**The volume per atom of Ba2TiRuO6 (P4/mmm) as a function of biaxial strain in the (001) plane**

At which biaxial strain in the (001) plane does the volume per atom of Ba2TiRuO6 (P4/mmm) reach 13.085 Å³, within 0.010 Å³? We answered this with calculations using PBE in SIESTA. The available runs are restricted to -1.5, -1, -0.5 and 0 %, and intermediate settings were not computed.

The search began at -1.5 %, where the value is 12.828 Å³. So far the result is too low. Because stretching a crystal usually gives it more volume, the search continued with -0.5 % and obtained 12.994 Å³. A straight line through the last two runs reaches the target at about +0.05 %. The nearest available setting is 0 %, which gives 13.085 Å³. This lies within the tolerance around the target of 13.085 Å³, so the search ends after three runs.